This search covers 12 crystals that contain aluminium. The target is an effective electron mass of 0.103 mₑ, within 0.020 mₑ. We run LDA in Quantum ESPRESSO for one candidate at a time. The crystal structures were relaxed beforehand with another method, PBEsol.

Here is the minimum direct gap for each candidate, taken from earlier calculations.

```
candidate          minimum direct gap (eV)
AlGa2In3N6 (P31m)                    0.580
Al5SbAs4 (R3m)                       0.602
AlGa2N3 (Imm2)                       2.494
YAl4InN6 (Cm)                        2.257
ScAlInN3 (P3m1)                      2.126
Sc2AlN3 (C2/m)                       0.793
LaYAl2O6 (I-42m)                     3.605
AlIn2N3 (R3)                         0.632
LiAlC (P6_3/mmc)                     2.216
Sc3AlN4 (P-43m)                      2.447
AlCuO2 (P6_3/mmc)                    2.496
ScAlO3 (R3m)                         4.386
```

This rule holds for crystals that contain aluminium in earlier results: if the minimum direct gap is larger, the effective electron mass is mostly larger too. It guides the search. The first candidate is YAl4InN6. The calculation gives 0.269 mₑ. The value is above the target. So the next crystal should have a smaller minimum direct gap. ScAlInN3 has 2.126 eV, and it gives 0.521 mₑ. For ScAlInN3, the value went the wrong way. The rule of thumb does not hold here. The minimum direct gap is not the only factor. The search goes on. Since the result is too high, I moved to a crystal with a smaller minimum direct gap, namely Sc2AlN3 (0.793 eV), which gives 0.273 mₑ. The result is too high. Next comes a crystal with a smaller minimum direct gap. We take AlGa2In3N6 (0.580 eV) and get 0.095 mₑ. This meets the target: AlGa2In3N6 gives 0.095 mₑ. The search took four runs.